# Search among crystals of space group Pmmm for a set formation energy

The task is to find a formation energy of 0.14 eV/atom, within 0.03 eV/atom, among 14 crystals of space group Pmmm. Candidates are calculated one at a time using vdW-DF-cx in VASP.

Known values of the mean nearest-neighbour distance, from earlier calculations, are as follows:

```
candidate   mean nearest-neighbour distance (Å)
MnFe2Co                                  2.4195
Ta3WC4                                   2.2094
Ta3NbC4                                  2.2200
NiPtIrRu                                 2.6583
NiPdPtRu                                 2.6674
Mn2Fe4CoNi                               2.4251
FeCoNiPd                                 2.5302
Ti2SiGe                                  2.6155
Ta3VC4                                   2.1738
NiPtRhRu                                 2.6430
MnNiPtRu                                 2.5838
MnFe2Ni                                  2.4326
CoNiPtRu                                 2.5634
FeCoNiPt                                 2.5487
```

The choice is guided by earlier results for crystals of space group Pmmm: where the mean nearest-neighbour distance is larger, the formation energy is mostly higher as well. We begin with NiPtIrRu, which gives 0.10 eV/atom. The value is short of the target, so we pick NiPdPtRu, whose mean nearest-neighbour distance is larger at 2.6674 Å. The calculation gives 0.13 eV/atom. This is within the tolerance, so this crystal is the one sought.